The question here is which of 14 crystals of space group R3m has a density of states near the Fermi level of 0.203 states/eV per atom, to within 0.020 states/eV per atom. I calculated the density of states near the Fermi level of the candidates one after another with PBE, using CP2K. Earlier calculations provide the volume per atom for each of the candidates. These values are collected in the table below.

| candidate | volume per atom (Å³) |
|---|---|
| TiAlWC | 13.672 |
| SiGe2Pb | 27.498 |
| Ti4C3 | 11.664 |
| Al2Ga2Sb3P | 27.953 |
| ZrTaSiN | 14.778 |
| ZrNb3WC5 | 11.347 |
| Al4SiC2 | 13.957 |
| TaVMoC2 | 11.577 |
| GePbBiP | 32.047 |
| Al2Ga3As3N2 | 18.524 |
| InAuTeS | 29.626 |
| InBAsP | 19.619 |
| HfNbCN | 11.589 |
| Li2MgGe2Pb | 23.260 |

Earlier results for crystals of space group R3m show that those with a larger volume per atom mostly have a lower density of states near the Fermi level. I used this trend to guide the choice of candidates.

I started the search with InBAsP, whose density of states near the Fermi level came out as 0.252 states/eV per atom. The value exceeds the target. I therefore chose a candidate with a larger volume per atom, namely Li2MgGe2Pb (23.260 Å³), and obtained 0.206 states/eV per atom. This agrees with 0.203 states/eV per atom within the tolerance, so no further candidates needed to be examined.